Target minimum direct gap for YScInN3 (Imm2) and the biaxial strain in the (001) plane that gets there

Runs with SCAN in VASP are used to pin down the biaxial strain in the (001) plane at which the minimum direct gap of YScInN3 (Imm2) equals 1.86 eV, to within 0.02 eV. Before these calculations, all structures were relaxed with PBEsol. Worth bearing in mind that runs are limited to -2.4, -1.6, -0.8 and 0 %.

Starting at 0 %, the result is 1.97 eV.

As the opening run used the end-most setting and the result was too high, the search can only go one way from here. −1.6 % gave 1.77 eV.

On a straight line through the last two results, the target would lie at about −0.88 %. The nearest setting to hand is −0.8 %. It gives 1.87 eV.

Inside the tolerance, so no further runs are needed. Three runs in all.